Biaxial strain in the (100) plane and the volume per atom of Pd2SiGe (Pmn2_1): locating a target value

We want the volume per atom of Pd2SiGe (Pmn2_1) to be 15.291 Å³, within 0.010 Å³. The question is which biaxial strain in the (100) plane gives this. Calculations with PBEsol in GPAW answer it. The runs can be done at -2, -1, 0, +1 and +2 %. No other settings are possible.

Start with 0 %. The calculation returns 15.208 Å³. The value so far is too low. We know that stretching a crystal usually gives it more volume. So the next setting is +2 %, on the side this points to. It gives 15.295 Å³. This is within the tolerance, so the search ends. If we interpolate between the runs, the value 15.291 Å³ lies at about +1.91 %.